Of 9 crystals of space group P4/mmm, one is sought whose shear modulus is 12 GPa, within 2 GPa. Runs use SevenNet-l3i5 in SevenNet, one candidate after another.

Earlier calculations give the volume per atom of each candidate, as listed below.

| candidate | volume per atom (Å³) |
|---|---|
| KCuCl2 | 24.2 |
| LiCuI2 | 25.1 |
| Ba2CdHgO4 | 21.5 |
| Al2CoRu | 12.7 |
| ZnCdSn2O4 | 14.4 |
| NiRuGe2 | 13.3 |
| RbLaSn2S6 | 25.5 |
| Mn2Ni5Pt | 12.0 |
| RbLaHf2S6 | 24.4 |

In earlier results for crystals of space group P4/mmm, the shear modulus was mostly lower where the volume per atom was larger. This rule, limited to crystals of space group P4/mmm, informs the selection. ZnCdSn2O4 is calculated first and gives 29 GPa. Above the target, so the search moves to a larger volume per atom. Ba2CdHgO4, with 21.5 Å³, gives 15 GPa. A straight line through the last two results puts the target at a volume per atom of about 23.0 Å³. Of those left, KCuCl2 comes nearest (24.2 Å³) and gives 12 GPa. This is the crystal that was looked for, so the search ends here.